# Crystals of space group Cm that contain sulfur screened for a target minimum optical phonon frequency

Which of 13 crystals of space group Cm that contain sulfur has a minimum optical phonon frequency of 88.8 cm⁻¹, to within 2.0 cm⁻¹? Candidates are calculated one after another with PBE in VASP 6.6.1. The volume per atom of each candidate is known from earlier calculations and is listed below.

<table>
<tr><th>candidate</th><th>volume per atom (Å³)</th></tr>
<tr><td>Zn3Be3Se2S4</td><td>18.261</td></tr>
<tr><td>CuAu2TeS3I</td><td>28.829</td></tr>
<tr><td>La4S5O</td><td>25.757</td></tr>
<tr><td>Mg3ZnS4</td><td>22.341</td></tr>
<tr><td>Li4GeCS6</td><td>20.314</td></tr>
<tr><td>CuAg2TeS3Br</td><td>24.441</td></tr>
<tr><td>Zn2CdHgS4</td><td>23.233</td></tr>
<tr><td>Zn4TeS3</td><td>22.385</td></tr>
<tr><td>Cs2Rb2Se3S3</td><td>36.405</td></tr>
<tr><td>Rb2K2Se3S3</td><td>32.486</td></tr>
<tr><td>Zn6Se5S</td><td>23.014</td></tr>
<tr><td>Cd3TeSeS</td><td>30.466</td></tr>
<tr><td>SnPb2SeS2</td><td>27.497</td></tr>
</table>

For crystals of space group Cm that contain sulfur, previous results show a tendency for the minimum optical phonon frequency to be lower where the volume per atom is larger. This is used to guide the search.

For the first candidate, Cd3TeSeS, the calculation yields 37.2 cm⁻¹. With the value too low, Zn3Be3Se2S4 is chosen next for its smaller volume per atom of 18.261 Å³. The calculation returns 88.3 cm⁻¹. With this result inside the tolerance, the crystal sought has been found after two runs.